## Screening crystals that contain hafnium for a wanted maximum zone-centre phonon frequency without LO shift

Out of 13 crystals that contain hafnium, we want the one with a maximum zone-centre phonon frequency without LO shift of 769.30 cm⁻¹ within 20.00 cm⁻¹. The maximum zone-centre phonon frequency without LO shift comes from SevenNet-0 calculations in SevenNet, done candidate by candidate. The table below lists the mean nearest-neighbour distance of each candidate, taken from earlier calculations.

| candidate | mean nearest-neighbour distance (Å) |
|---|---|
| HfTiO4 (C2/m) | 1.98 |
| HfCo (CsCl type) | 2.73 |
| Hf2TiNbO8 (P1) | 2.04 |
| ZrHfSO (P3m1) | 2.42 |
| EuHfAgWO6 (F-43m) | 2.18 |
| Hf4CN3 (C2/m) | 2.26 |
| HfSiSn2O8 (Cmm2) | 1.93 |
| KLaHf2O6 (P4/mmm) | 2.22 |
| ZrHfO4 (C2/m) | 2.08 |
| Zr2HfNbO8 (Cm) | 2.06 |
| Zr4Hf2B5C (P3m1) | 2.41 |
| Sr3Zr2HfO9 (Cmmm) | 2.24 |
| HfNbB2 (R-3m) | 2.36 |

Earlier results tell us that for crystals that contain hafnium, the maximum zone-centre phonon frequency without LO shift is mostly lower when the mean nearest-neighbour distance is larger. That guides the choice here.

We start with EuHfAgWO6, which gives 799.58 cm⁻¹. The result is above the target. We move to a larger mean nearest-neighbour distance and pick KLaHf2O6 (2.22 Å), which gives 749.88 cm⁻¹. This is close enough to the target of 769.30 cm⁻¹, and the search ends with this crystal after two runs.